The target was a band gap of 1.50 eV, within 0.10 eV, among 13 crystals of three elements. Calculations used AM05 in Quantum ESPRESSO 7.5, one candidate at a time. Earlier calculations had already given the formation energy for every candidate. These values are shown in the table.

| candidate | formation energy (eV/atom) |
|---|---|
| InHgO (P4/mmm) | −0.082 |
| B3PN2 (I-4m2) | −0.543 |
| In2BP3 (I-4m2) | 0.060 |
| Sc3AlN4 (Pmmm) | −1.718 |
| ZrNbC2 (R-3m) | −0.794 |
| YNbO4 (P-4m2) | −2.924 |
| Ca2BiI (P3m1) | −1.132 |
| Si5GeN8 (F-43m) | −0.922 |
| Al2CuAu (P-3m1) | −0.178 |
| In2PN (P3m1) | 0.094 |
| Ta6AuSb (Pm-3) | −0.073 |
| BaSiO3 (Amm2) | −2.680 |
| Li8SO3 (Pm-3m) | −1.553 |

The choice of candidates followed a trend seen in earlier results for crystals of three elements: where the formation energy was higher, the band gap was mostly smaller. The search began with Al2CuAu, which gave 0.00 eV. Too low. A lower formation energy was sought, and Ca2BiI, at −1.132 eV/atom, gave 1.54 eV. This crystal met the target, so the search stopped here.